A search among crystals of space group C2 for a target band gap

Calculations with PBE+D3(BJ) in GPAW are used to find, among 15 crystals of space group C2, a crystal with a band gap of 1.4 eV, within 0.1 eV. The candidates are treated one at a time. Structural relaxation had been carried out beforehand with PBEsol, and the resulting structures were used without further change. Each candidate is listed below together with its mean atomic mass, which is already known.

```
candidate	mean atomic mass (u)
Si3Ge5Sn2	68.48
Al2GaIn2As5	72.79
Al3In2As5	68.52
Al3Ga2Sb5	82.92
Ga3In2As5	81.34
AlGa2As2P	57.87
Si2SnO6	30.10
Al6SbAs2P3	43.87
AlGaAg2Se2S2	66.81
AlIn4As3N2	73.90
KCuH2O2	22.78
Si2Ge5Sn2Pb	86.39
Ge5Sn2Pb3	122.22
Al2In5N7	51.87
SiSe2	62.01
```

In selecting candidates, use is made of the observation, based on earlier results for crystals of space group C2, that a higher mean atomic mass is mostly associated with a smaller band gap.

Starting with AlGaAg2Se2S2, the calculated band gap is 1.2 eV. Since the result falls short of the target, the next candidate is chosen with a lower mean atomic mass. This is SiSe2, with a mean atomic mass of 62.01 u, and its calculation yields 1.4 eV. As this value is within the tolerance of the target, the search is concluded, and this crystal is the one sought.